The question is at which thickness of a film with (100) faces the mean nearest-neighbour distance of NiPdSi2 (Pmn2_1) reaches 2.2843 Å, within 0.0009 Å. Calculations with PBEsol in VASP answer it. Calculations are available only at 5.1, 6.8, 8.5 and 10.2 Å.

At 10.2 Å, the first run gives 2.2968 Å. With the starting setting at the edge of what is available and its result above the target, the search can only proceed in one direction. It moves to 8.5 Å, where the calculation returns 2.2947 Å. The last step went the right way but not far enough. The next run is at 5.1 Å, further on. It gives 2.2782 Å. Since the target lies between the results at 5.1 Å and 8.5 Å, the search moves to 6.8 Å. This gives 2.2840 Å. This value is close enough to 2.2843 Å. The search ends after four runs.